# Target density for BAs (zinc blende): a scan over biaxial strain in the (111) plane

The aim is to find the biaxial strain in the (111) plane at which the density of BAs (zinc blende) reaches 5.016 g/cm³, within 0.020 g/cm³. Calculations with PBE+D2 in Quantum ESPRESSO answer this. Only the settings -2.4, -1.2, 0, +1.2 and +2.4 % were available for the runs.

A first calculation at 0 % returns 5.232 g/cm³. The result so far is too high. It is known that stretching a crystal usually lowers its density. The next run therefore uses +2.4 %. It gives 5.013 g/cm³. The tolerance is met, and the search stops after two runs.